Of 9 crystals of space group I-4, we looked for one with a Young's modulus of 42 GPa to within 6 GPa, calculating the Young's modulus with MACE-MPA-0 in MACE 0.3.16 for one candidate at a time. The table below lists the volume per atom of each candidate from earlier calculations.

| candidate | volume per atom (Å³) |
|---|---|
| TaNbAl2O8 | 10.0 |
| ScNbGe2O8 | 10.4 |
| Ga4InSb5 | 31.0 |
| AlAgSiS4 | 22.4 |
| Li2ZnSnS4 | 21.8 |
| AlCd2CuSe4 | 25.9 |
| ZrNbSi2O8 | 10.0 |
| In5SbP4 | 28.2 |
| AlPSe4 | 28.1 |

Among crystals of space group I-4, earlier results had shown that the Young's modulus was mostly lower where the volume per atom was larger. We used this to pick candidates.

For the first candidate, Li2ZnSnS4, the Young's modulus came out as 51 GPa. To bring the value down, we picked AlAgSiS4, with a larger volume per atom of 22.4 Å³, and obtained 46 GPa. That matched the target of 42 GPa, so the search stopped after two runs.